**Tuning the band gap of CaO (rock salt) by pressure**

Goal: a band gap of 3.48 eV for CaO (rock salt), within 0.01 eV, set by pressure. All runs are PBEsol calculations in VASP. Only the following settings are available for runs: 0, 4, 8, 12 and 16 GPa.

At 4 GPa, the result is 3.50 eV.

The value is above target. To find the direction, the next run is at 12 GPa: 3.46 eV.

A straight line through the last two runs reaches the target near 8.0 GPa. The nearest available setting, 8 GPa, gives 3.48 eV.

With this result inside the tolerance, the search ends. It took three runs.

The following table summarizes each run in the sequence in which it was carried out.

| pressure (GPa) | band gap (eV) |
|---|---|
| 4 | 3.50 |
| 12 | 3.46 |
| 8 | 3.48 |